This search determines the number of layers that gives GaInSe2 (P-3m1) a minimum direct gap of 0.75 eV within 0.04 eV. Each run is a PBE+D3(BJ) calculation in the unnamed code. No runs can be made at settings other than 1, 2, 3 and 4 layers.

The first run, at 3 layers, gives 0.91 eV. Since the result is too high and the direction of change is unknown from one point, a run at 2 layers is added. It yields 1.13 eV. Since the last step moved the value away from the target, the next setting is 4 layers, on the opposite side. The result is 0.76 eV. This is within the tolerance, and the search ends here.